For Mn3FeNi4 (P4/mmm), the biaxial strain in the (001) plane was sought at which the strain normal to the plane equals -1.66 % to within 0.30 %, using UPET 0.3.1 with PET-OMat-S. Of all conceivable settings, runs are possible only at -2, -1, +1 and +2 %.

At -1 %, the first calculation yielded 1.43 %.

As the result is too high and a crystal that is stretched in a plane usually gets thinner across it, the search was moved accordingly. With +1 %, -1.53 % was obtained. The target of -1.66 % is thereby met within the tolerance, and the search was stopped.